Finding the biaxial strain in the (0001) plane at which ZrHfS4 (P-3m1) reaches a set mean nearest-neighbour distance

For ZrHfS4 (P-3m1), the mean nearest-neighbour distance depends on the biaxial strain in the (0001) plane. Runs with LDA in SIESTA find the biaxial strain in the (0001) plane that gives 2.5329 Å, within 0.0010 Å. Calculations can be done at -1.6, -0.8, 0, +0.8 and +1.6 % and at no other setting.

Run 1 is at 0 %. It gives 2.5237 Å. Result so far: too low. From physics, stretching a crystal usually moves its atoms apart. The search therefore continues with +1.6 %, which gives 2.5355 Å. The results at 0 % and +1.6 % bracket the target. So +0.8 % is next. Result: 2.5296 Å. Between +0.8 % and +1.6 % there is no further setting. The target 2.5329 Å lies between their results. Neither is within the tolerance. We report +1.6 % as the closest, with 2.5355 Å. A straight line through the two results gives about +1.25 %.

The table gives every run in sequence.

| strain (%) | mean nearest-neighbour distance (Å) |
|---|---|
| 0 | 2.5237 |
| 1.6 | 2.5355 |
| 0.8 | 2.5296 |